Using the unnamed code with PBEsol, the search determines the biaxial strain in the plane normal to [001] at which the volume per atom of NbP (CsCl type) equals 14.1 Å³, within a tolerance of 0.1 Å³. Runs are possible only at the following settings: -2.78, -0.97, 0 and +2.19 %.

At 0 %, the starting point, the result is 14.6 Å³.

It is known that stretching a crystal usually gives it more volume. With the value so far too high, the workflow continues on the side this indicates and calculates -2.78 %, which yields 14.1 Å³.

With this, the target of 14.1 Å³ is met within the tolerance, and no further runs are needed.